Tuning the mean nearest-neighbour distance of BaSrHf2O6 (P4/mmm) by strain along [001] under uniaxial stress

Calculations with SevenNet-l3i5, run in SevenNet, were set up to find the strain along [001] under uniaxial stress at which the mean nearest-neighbour distance of BaSrHf2O6 (P4/mmm) reached 2.255 Å, give or take 0.001 Å. Only a fixed set of settings was available for the simulations: -2, -1, 0, +1 and +2 %.

The first run, at 0 %, gave 2.249 Å. The value so far was too low. Since stretching a crystal usually moves its atoms apart, the next run used +1 %, which gave 2.255 Å. This result fell within the tolerance, so no further runs were needed. In all, the search took two runs.